**Finding a crystal with a chosen ionisation energy among films with (110) faces**

I searched 12 films with (110) faces for an ionisation energy of 8.133 eV, allowing 0.200 eV either way, calculating one candidate at a time with r2SCAN in the unnamed code. The table below lists the mean nearest-neighbour distance of each candidate, taken from earlier calculations.

```json
[
  {"candidate": "GeO2(110)", "crystal structure": "rutile", "film": "15.6 Å", "mean nearest-neighbour distance (Å)": 1.85},
  {"candidate": "GaInP2(110)", "crystal structure": "Pmn2_1", "film": "7.1 Å", "mean nearest-neighbour distance (Å)": 2.42},
  {"candidate": "SnO2(110)", "crystal structure": "Pbcn", "film": "3.7 Å", "mean nearest-neighbour distance (Å)": 1.97},
  {"candidate": "NbVO4(110)", "crystal structure": "I4_1md", "film": "7.0 Å", "mean nearest-neighbour distance (Å)": 1.90},
  {"candidate": "Ba2Sn3O8(110)", "crystal structure": "C2/m", "film": "17.1 Å", "mean nearest-neighbour distance (Å)": 2.13},
  {"candidate": "LaNiBi(110)", "crystal structure": "half-Heusler", "film": "7.0 Å", "mean nearest-neighbour distance (Å)": 2.73},
  {"candidate": "Ag2O3(110)", "crystal structure": "Fdd2", "film": "12.1 Å", "mean nearest-neighbour distance (Å)": 1.98},
  {"candidate": "Na3Bi(110)", "crystal structure": "Fm-3m", "film": "16.1 Å", "mean nearest-neighbour distance (Å)": 3.18},
  {"candidate": "Si4GeC(110)", "crystal structure": "P-1", "film": "13.8 Å", "mean nearest-neighbour distance (Å)": 2.01},
  {"candidate": "Ba2FeBiO6(110)", "crystal structure": "Fm-3m", "film": "8.7 Å", "mean nearest-neighbour distance (Å)": 2.09},
  {"candidate": "In2AsP(110)", "crystal structure": "I-42d", "film": "17.2 Å", "mean nearest-neighbour distance (Å)": 2.57},
  {"candidate": "CdSiBi2(110)", "crystal structure": "I-42d", "film": "4.6 Å", "mean nearest-neighbour distance (Å)": 2.66}
]
```

Among films with (110) faces, the earlier calculations mostly pair a larger mean nearest-neighbour distance with a lower ionisation energy. I applied this rule only to films with (110) faces when choosing the next candidate.

For the first candidate, In2AsP(110), I obtained 5.231 eV. The result was below the target, so the next run was NbVO4(110), with its smaller mean nearest-neighbour distance of 1.90 Å. It gave 5.382 eV. That is too low, so I moved to a crystal with a smaller mean nearest-neighbour distance: GeO2(110), at 1.85 Å. It gave 8.150 eV. This crystal is the one I was looking for, so the search ends here.